**Mo2Te3S (P3m1): choosing the biaxial strain in the (0001) plane to obtain a given minimum direct gap**

For Mo2Te3S (P3m1), the aim is a minimum direct gap of 0.86 eV, within 0.01 eV, and the quantity to be varied is the biaxial strain in the (0001) plane. The calculations were carried out at the HSE06 level in VASP. The geometries used here are those obtained from an earlier relaxation with rev-vdW-DF2. Calculations are, however, available only at -2, -1, 0 and +1 %, so the answer must be drawn from these settings alone.

The first run, at 0 %, gives 0.96 eV.
To learn how the value responds, a second calculation is carried out at +1 %, the first having come out too high. It yields 0.87 eV.
The result lies within the tolerance, so no further runs are needed.